My goal was a band gap of 4.06 eV for LaY3O6 (R3), within 0.02 eV, by adjusting the biaxial strain in the (0001) plane. I did the calculations in Quantum ESPRESSO at the PBE level. Before these calculations I had relaxed the crystal structures with PBEsol. Any run I do has to be at one of -1.2, 0, +1.2 and +2.4 %, as no other settings are possible.

Starting at 0 %, I got a value of 4.31 eV. The value was above the target. Since a single run doesn't show the direction, I made a second one at -1.2 %, which gave 4.43 eV. A straight line through the last two runs reaches the target at about +2.5 %. The nearest setting I could use was +2.4 %, and it gave 4.05 eV. This is close enough to 4.06 eV, and the search ended with that run.

Below are all the runs I just described, in the order I made them.

| strain (%) | band gap (eV) |
|---|---|
| 0 | 4.31 |
| -1.2 | 4.43 |
| 2.4 | 4.05 |